Here we look for a crystal among 13 crystals of three elements with a maximum atomic spin moment of 0.940 μB, within 0.200 μB, calculating the maximum atomic spin moment with PBE in VASP 6.6.1 candidate by candidate.

For each candidate, the mean nearest-neighbour distance is known from earlier calculations:

```
candidate,structure,mean nearest-neighbour distance (Å)
Fe4PdPt3,Cmmm,2.6908
NdGaGe,P-6m2,2.7349
PrNi2Sb2,I4/mmm,2.6908
Li3CuF6,R-3,1.9332
RbEuCl3,cubic perovskite,3.0523
MnCdS2,P-3m1,2.6515
HfCrN2,P-3m1,2.1759
CeClO,Cmme,2.6382
EuAl3Ga,I4mm,2.7116
CrNiTe2,Imm2,2.6977
Fe2PdRu,Pmmm,2.5824
CdFe3Sn,R3m,2.5743
MnCdO2,C2/m,2.2437
```

As a guide, earlier results show that crystals of three elements with a larger mean nearest-neighbour distance mostly have a larger maximum atomic spin moment. First up is RbEuCl3, with a result of 6.668 μB. Since the result is above the target, a crystal with a smaller mean nearest-neighbour distance comes next. HfCrN2, at 2.1759 Å, gives 2.349 μB. To bring the value down, a crystal with a smaller mean nearest-neighbour distance is needed. Li3CuF6, with a mean nearest-neighbour distance of 1.9332 Å, gives 1.068 μB. That is close enough to 0.940 μB, which makes this the crystal the search was after.